The longitudinal speed of sound of Na2O (antifluorite) as a function of the share of O replaced by Se

Using VASP 6.6.1 with PBEsol, runs at several settings were made to find the share of O replaced by Se at which the longitudinal speed of sound of Na2O (antifluorite) is 6.17 km/s, within 0.10 km/s. Only the settings 0, 25, 75 and 100 % were available for the runs.

The first run, at 100 %, gives 4.12 km/s. A value below the target was obtained in the first run, which used a setting at one end of the range. The search is therefore continued on the one remaining side, with 75 %. The result is 4.15 km/s. The previous step went the right way without getting far enough, and so the next run at 0 %, further on, gives 6.13 km/s. This value is sufficiently close to the target, and so no further runs were needed.